Runs with LDA in CP2K 2026.2 are used to find the share of C replaced by Ge at which the volume per atom of SiC (zinc blende) equals 20.67 Å³ within 0.50 Å³. Calculations are available only at the following settings: 0, 25, 50, 75 and 100 %.

At 0 %, the result is 10.07 Å³.

The opening run took the outermost setting and fell short of the target. This leaves a single direction open. Moving to 50 % gives 14.53 Å³.

Continuing in the same direction, the run at 100 % yields 20.59 Å³.

This lies within the tolerance of the target, so the search ends after three runs.